To find the strain along [0001] under uniaxial stress that brings the minimum direct gap of AlN (P6_3/mmc) to 3.097 eV, within a tolerance of 0.020 eV, a sequence of PBEsol calculations was run with Quantum ESPRESSO. All crystals were first relaxed at the PBE level, and these structures were then used throughout. Calculations are available only at -2.4, -1.2, 0, +1.2 and +2.4 %, so the answer has to be drawn from these settings.

At 0 %, the initial calculation yields 3.190 eV. The result exceeds the target, but one run alone does not reveal which way to move, so a further calculation at -1.2 % follows and gives 3.275 eV. Drawing a straight line through the last two points suggests roughly +1.3 %, so the run is made at the nearest setting, +1.2 %, which yields 3.106 eV. This meets the target: at +1.2 % the result is 3.106 eV, reached after three runs.

For reference, the table below lists every run discussed so far, arranged in the sequence in which it was performed.

| strain (%) | minimum direct gap (eV) |
|---|---|
| 0 | 3.190 |
| -1.2 | 3.275 |
| 1.2 | 3.106 |